Finding the strain along [111] under uniaxial stress that sets the volume per atom of GaN (zinc blende)

For GaN (zinc blende), the strain along [111] under uniaxial stress is adjusted until the volume per atom comes to 11.768 Å³, within 0.007 Å³. The volume per atom is calculated with MACE-MPA-0 in MACE. Runs are available only at 0, +0.5, +1 and +1.5 %.

The search starts at +0.5 %. The result is 11.723 Å³. The last result was too low. The next setting was chosen on the side indicated by a known effect. That effect is that stretching a crystal usually gives it more volume. With +1 %, the value is 11.767 Å³. The search finished after two runs. The last result is within the tolerance.